## Determination of the biaxial strain in the (0001) plane that gives Ga2InN3 (P3m1) a prescribed volume per atom

The question considered here is at which biaxial strain in the (0001) plane the volume per atom of Ga2InN3 (P3m1) reaches 12.867 Å³, to within 0.040 Å³. It is answered by calculations with PBEsol in VASP. The available settings are restricted to -2, -1, 0, +1 and +2 %, and no intermediate values can be computed.

The search begins at 0 %, where the value obtained is 12.696 Å³. The next run uses +2 % and gives 13.064 Å³. This setting was chosen because the value so far was too low, and stretching a crystal usually gives it more volume. Drawing a straight line through the two most recent results, one expects the target at roughly +0.9 %. At +1 %, the nearest setting to this, the value is 12.881 Å³. The result is thus close enough to the target, and the search is complete after three runs.